For Ga2InP3 (I-4m2), we search for the strain along [100] under uniaxial stress that gives a mean nearest-neighbour distance of 2.417 Å, within 0.001 Å, using rev-vdW-DF2 as implemented in CP2K. We compute this quantity only at -3.6, -2.4, -1.2 and 0 %.

Starting at 0 %, we obtain a value of 2.424 Å. The value so far is too high. Since stretching a crystal usually moves its atoms apart, the next run uses -2.4 %, which gives 2.409 Å.

A straight line through the last two runs reaches the target at about -1.1 %. The nearest available setting, -1.2 %, gives 2.417 Å. With this value inside the tolerance around the target of 2.417 Å, the search concludes.